A wanted density among crystals of space group Pmm2 that contain nickel

The search covers 15 crystals of space group Pmm2 that contain nickel and looks for a density of 8.66 g/cm³ ± 0.10 g/cm³. Each candidate gets its own PET-OMat-S calculation in UPET. The mean atomic mass of every candidate is already known:

```
candidate    mean atomic mass (u)
Al4NiCuRhRu                    54
Ni3Cu2AgSn2                    81
Fe3NiPdPt                      88
Co2Ni2As3P                     61
NiCu5AgPt                      85
MnFe2CoNi8                     58
CoNiSiGe                       55
NbNi6Mo                        68
Fe2Co2Ni7Pt                    70
CoNi2Cu2Rh                     68
TiCo3Ni3W                      73
FeNi                           57
ZnCdFeNi                       73
MnFeCoNi5                      58
FeCoNi2                        58
```

Earlier results on crystals of space group Pmm2 that contain nickel guide the selection. Where the mean atomic mass is higher, the density is mostly higher as well.

1. The first candidate is FeNi, with a density of 8.46 g/cm³.
2. The result falls short of the target. We move to a higher mean atomic mass and pick MnFe2CoNi8 (58 u), which gives 8.67 g/cm³.

This crystal is the one the search looks for, and the search ends after two runs.